### Adjusting the share of As replaced by Sb to reach a target volume per atom in Ga5As3N2 (C2)

Our goal is a volume per atom of 18.17 Å³ for Ga5As3N2 (C2), within 0.10 Å³, and the setting we can change is the share of As replaced by Sb. We find it by running PBEsol calculations in VASP. Only the following settings are open to us for calculations: 0, 33.3, 66.7 and 100 %. Any answer must come from one of these.

The search starts at 100 %, where the result is 19.91 Å³. With 66.7 %, the next run gives 19.04 Å³. We chose this setting because the first run, made at one end of the range, gave a value that was too high, which leaves only the settings on one side. The last two runs define a straight line, and that line reaches the target near 33 %. The closest setting on offer is 33.3 %. It gives 18.14 Å³. This is within the tolerance, so we stop. In total the search needed three runs.